The question was which pressure gave BiSb3Te3Se3 (R3m) a mean nearest-neighbour distance of 2.9336 Å, within 0.0030 Å. It was answered with calculations using rev-vdW-DF2 in VASP. Runs were possible only at the following settings: 0, 1.5, 3, 4.5 and 6 GPa.

At 0 GPa, the first run gave 2.9845 Å.
At this point the result was too high. It is known that pressure usually brings the atoms closer together. The search therefore moved to 1.5 GPa, which gave 2.9667 Å.
The last two runs, joined by a straight line, pointed to about 4.3 GPa. At 4.5 GPa, the closest available setting, the result was 2.9340 Å.
This met the tolerance, and no further runs were needed. In total, three runs were made.